### Selecting a crystal with a target change in volume per atom from point defects in crystals that contain gold

To identify a crystal with a change in volume per atom of -1.372 % (tolerance 0.200 %) among 8 point defects in crystals that contain gold, PET-OMat-S+D3(BJ) calculations were run in UPET for one candidate at a time. The distance to the site's neighbours of each candidate, known from earlier calculations, is listed below.

```
candidate	crystal structure	defect	mean distance to neighbours (Å)
RbAu	CsCl type	Hg-doped, cell of 32 atoms	3.663
Au2P3	C2/m	16.7% Te	2.701
AuBr	P4_2/ncm	12.5% Cd, +1.2% biaxial strain in the (001) plane	2.770
CsAuTe	Pmma	As-doped, −2.4% biaxial strain in the (001) plane, cell of 24 atoms	2.454
LaAuO2	P6_3/mmc	Hg-doped, cell of 32 atoms	2.473
Ba2AgAuBi2	P-6m2	Mg-doped, cell of 24 atoms	2.936
RbAuO	I4/mmm	25% F	2.637
BaAu2SnS4	C222_1	V-doped, cell of 32 atoms	2.242
```

The choice was guided by earlier results for point defects in crystals that contain gold, in which a larger distance to the site's neighbours mostly went with a larger change in volume per atom. The first candidate was Hg-doped RbAu, for which the change in volume per atom came out as 1.012 %. The result was too high, so a crystal with a smaller distance to the site's neighbours was chosen next: Mg-doped Ba2AgAuBi2, with a distance to the site's neighbours of 2.936 Å. It gave -0.334 %. Fitting a straight line to the last two points gave a distance to the site's neighbours of roughly 2.375 Å for the target. The candidate nearest to this, As-doped CsAuTe (2.454 Å), gave -0.810 %. As the last result was too high, the search moved to a smaller distance to the site's neighbours and took V-doped BaAu2SnS4 (2.242 Å), giving -1.396 %. This crystal was therefore the one sought, and the search ended.